Dependence of the volume per atom of Al5AsP4 (I-4) on strain along [001] under uniaxial stress

This section determines the strain along [001] under uniaxial stress at which the volume per atom of Al5AsP4 (I-4) reaches 21.28 Å³, within 0.02 Å³, using GFN1-xTB calculations in tblite 0.8.0. Calculations are available only at the settings -2.4, -1.2, 0, +1.2 and +2.4 %.

Starting at 0 %, the calculation returns 21.43 Å³. It is known that stretching a crystal usually gives it more volume. As the result so far is too high, the search moves to -1.2 %, where the value is 21.35 Å³. By a linear estimate through the last two points, the target lies at about -2.3 %. The next run therefore uses -2.4 % and gives 21.28 Å³. This satisfies the tolerance, which concludes the search.